The task: find, among 11 point defects in crystals that contain arsenic, one with a change in volume per atom of −0.6 %, to within 0.1 %. Each candidate is calculated separately with PET-OMAD-S+D3(BJ) in UPET.

Earlier calculations give the distance to the site's neighbours of each candidate:

```
candidate,crystal structure,defect,mean distance to neighbours (Å)
GaBAs2,R3m,"Cd-doped, cell of 28 atoms",2.4742
Ga3As2P,P3m1,"S-doped, cell of 24 atoms",2.4497
MgGa2SnAs4,I-42m,"Hg-doped, cell of 40 atoms",2.5933
GaIn2AsP2,P3m1,"Zn-doped, cell of 24 atoms",2.4066
MgSiAs2,I-42d,"Te-doped, cell of 32 atoms",2.6902
Mg3AsP,Pmm2,"Sb-doped, cell of 30 atoms",2.7543
GaIn3AsP3,Cm,"Zn-doped, cell of 32 atoms",2.3562
Ga5InSb4As2,P3m1,"S-doped, cell of 36 atoms",2.5183
Ba3AlAs3,Cmce,"Cs-doped, cell of 28 atoms",3.4659
GaAs,zinc blende,25% Si,2.3770
Al4AsP3,R3m,"Te-doped, cell of 32 atoms",2.6156
```

Among point defects in crystals that contain arsenic, earlier results link distance to the site's neighbours and change in volume per atom: those with a larger distance to the site's neighbours mostly have a larger change in volume per atom. This helps us pick.

We calculate Sb-doped Mg3AsP first. It gives 2.1 %.

Too high. We move to a smaller distance to the site's neighbours and pick GaAs with 25% Si, whose distance to the site's neighbours is 2.3770 Å. This gives −0.6 %.

So this is the crystal we were looking for.